The search looks among 13 crystals that contain cobalt for one with a density of 10.5 g/cm³, within 0.2 g/cm³. Each candidate is calculated in turn with PBEsol in the unnamed code. The table below gives the known mean atomic mass of every candidate.

| candidate | structure | mean atomic mass (u) |
|---|---|---|
| Fe6CoPt | R-3m | 74 |
| CoB | CsCl type | 35 |
| TiNbAl2Co8 | R3m | 56 |
| Co2PdSi6 | P-3m1 | 44 |
| Zr2TaCo2Si3 | Cmc2_1 | 71 |
| TiCo6Mo | P-6m2 | 62 |
| LuCo4P2 | P4_2/mnm | 68 |
| Fe5CoNi2 | Cmm2 | 57 |
| TiTa2NbCo8 | R3m | 81 |
| VCo2WSi2 | Pmc2_1 | 68 |
| CoGe2 | rutile | 68 |
| Ti3Co3SiGe2 | P-6 | 55 |
| CoCu5Pt | Cm | 82 |

In crystals that contain cobalt, the mean atomic mass and the density mostly rise together, as earlier results show. Those with a higher mean atomic mass thus tend to have a higher density. This guided the search. First, CoGe2 is tried. It gives a density of 6.9 g/cm³. This is too low. A crystal with a higher mean atomic mass is next. This is TiTa2NbCo8, with a mean atomic mass of 81 u. It gives 11.1 g/cm³. The value is too high. The search moves to a lower mean atomic mass. Fe6CoPt, with 74 u, gives 10.4 g/cm³. The value for Fe6CoPt is 10.4 g/cm³, which meets the target of 10.5 g/cm³. Three runs were needed.